The target was a lattice parameter a of 3.77 Å for B2AsP (P-4m2), within 0.03 Å, reached by varying the share of B replaced by Al. The calculations used r2SCAN in the unnamed code. Runs were possible only at 0, 25, 75 and 100 %.

The search started at 25 %, which gave 3.47 Å.
One run below the target left the direction open, so the next was made at 100 %. It gave 3.94 Å.
A straight line through the two latest runs gave about 73 % for the target, so the next run was at 75 %, the closest available. It gave 3.79 Å.
This was close enough to 3.77 Å to end the search. In total it took three runs.